### Search for the strain along [001] under uniaxial stress that gives MgPbP2 (I-42d) a target extinction coefficient at 193 nm

The question is at which strain along [001] under uniaxial stress the extinction coefficient at 193 nm of MgPbP2 (I-42d) reaches 2.422, within 0.004. Calculations with r2SCAN (shifted to the r2SCANh gap) in VASP answer it. The set of accessible settings is limited to 0, +0.8, +1.6 and +2.4 %.

The first setting is 0 %. It yields 2.434.

Run 1 used the outermost setting. The value was above the target. Settings past this end do not exist. The search therefore continues inward with +0.8 %. This run gives 2.413.

The settings 0 % and +0.8 % are neighbours in the range. The target of 2.422 lies between their results. Neither result is within the tolerance. The closer one is +0.8 %, with 2.413. A straight line between the two results reaches the target at about +0.46 %.